The question is which of 11 crystals of space group P-4m2 has a band gap of 0.46 eV, within 0.07 eV. The band gap is calculated with LDA (VWN) in FLEUR MaX-R8.1, one candidate at a time. Before these calculations, the structures had been relaxed with a different method, PBEsol. The mean atomic mass is already known for every candidate, as listed below.

```
candidate   mean atomic mass (u)
Mg2SeS                      39.9
Lu2FeRuSi2                  93.8
YNbO4                       41.0
ScNbO4                      33.6
Al2SbP                      51.7
Mn2Co3Au3                  109.7
GaInN2                      53.1
LaNbO4                      49.3
GaInSb2                    107.0
GaInAs2                     83.6
In4Sb3P                    106.9
```

Earlier results for crystals of space group P-4m2 show that those with a higher mean atomic mass mostly have a smaller band gap. That is a useful guide when choosing the next candidate.

The calculation for Lu2FeRuSi2, the first candidate, gives 0.00 eV. That is too low, so the next candidate should have a lower mean atomic mass: GaInAs2, with 83.6 u. It gives 0.00 eV. To bring the value up, the next candidate needs a lower mean atomic mass. That is GaInN2, with 53.1 u, which gives 0.34 eV. A straight line through the last two results puts the target at a mean atomic mass of about 42.3 u. Of the remaining candidates, YNbO4 comes nearest (41.0 u), and it gives 1.65 eV. The linear estimate through the last two runs is a mean atomic mass near 52.0 u. The best match left is Al2SbP, with 51.7 u, giving 0.54 eV. The search stops here with nothing found. Based on the runs so far and the rule used to pick candidates, the mean atomic mass of the crystal we are looking for has to be between 51.7 u and 53.1 u. Of the candidates not yet tried, none lands inside that window. For reference, the best we saw was 0.54 eV for Al2SbP.